Calculations with PBEsol, performed in GPAW, were used to establish at which biaxial strain in the (001) plane the density of SrHfMo2P6 (Pma2) came to 6.099 g/cm³ within a tolerance of 0.006 g/cm³. Only the settings 0, +0.5, +1 and +1.5 % were accessible to the calculations.

The first run, at 0 %, gave 6.189 g/cm³. The current value was too high, and because stretching a crystal usually lowers its density, the search turned to the side this implied. At +1 % the result was 6.102 g/cm³. This value satisfied the tolerance set for the target, and the search finished after two runs in total.